Calculations at the PBEsol level in VASP are used here to find at which biaxial strain in the (11-20) plane the mean nearest-neighbour distance of AlGaO3 (R3m) equals 1.868 Å, within 0.002 Å. We can run the calculations at -1.6, -0.8, 0, +0.8 and +1.6 %, and at no other settings.

A first run at 0 % comes out at 1.888 Å.

The value so far is too high. Because stretching a crystal usually moves its atoms apart, the next run uses −0.8 %, which gives 1.878 Å.

The linear estimate through the last two points is about −1.60 %. At −1.6 %, the nearest setting available, the result is 1.869 Å.

Here the result falls within the tolerance around the target 1.868 Å, and the search ends.

Below, the runs described in this report are given in the order in which they were performed.

```
strain (%)  mean nearest-neighbour distance (Å)
0                                         1.888
−0.8                                      1.878
−1.6                                      1.869
```